The goal is a crystal with a change in volume per atom of 6.469 %. A deviation of up to 0.300 % is accepted. There are 16 point defects in crystals that contain oxygen to choose from. We calculate them one by one with SevenNet-0 in SevenNet. For each candidate, the distance to the site's neighbours is known from earlier work. The table collects these results.

```
candidate     crystal structure                      defect  mean distance to neighbours (Å)
ZrHf3O8                    Amm2   N-doped, cell of 24 atoms                             2.10
La2Zn2SbAsO2               P4mm                    6.25% Ga                             2.83
Ba3SrNb2O9                P-3m1  Ti-doped, cell of 30 atoms                             1.85
SnO2                     rutile                    6.25% Se                             2.48
Ag2O                      Pn-3m                     12.5% F                             2.24
MgZn2CdO4                  P3m1   N-doped, cell of 32 atoms                             1.98
Mg3SeO2                   P-3m1   N-doped, cell of 24 atoms                             2.18
Zn2SnO4                  spinel                     12.5% N                             2.08
Ba3Zr2O7                 I4/mmm   P-doped, cell of 24 atoms                             2.64
YCrO4                    I4_1/a  La-doped, cell of 24 atoms                             2.50
BaSrTa2O6                P4/mmm   N-doped, cell of 40 atoms                             1.95
CaNi4O8                    R-3m   S-doped, cell of 26 atoms                             2.23
Hf2CO                      R-3m                       25% S                             2.41
InCu3O2                    R-3m  Cl-doped, cell of 24 atoms                             2.49
ZrO2                   P4_2/nmc  Nb-doped, cell of 24 atoms                             1.98
Zr3O                     P6_322   F-doped, cell of 24 atoms                             2.30
```

The choice follows a trend seen in earlier results for point defects in crystals that contain oxygen. Those with a larger distance to the site's neighbours mostly have a larger change in volume per atom. First comes Ti-doped Ba3SrNb2O9. Its result is -0.811 %. The value falls short of the target. A larger distance to the site's neighbours is called for. Cl-doped InCu3O2 has 2.49 Å and gives 6.558 %. This is the crystal that was sought.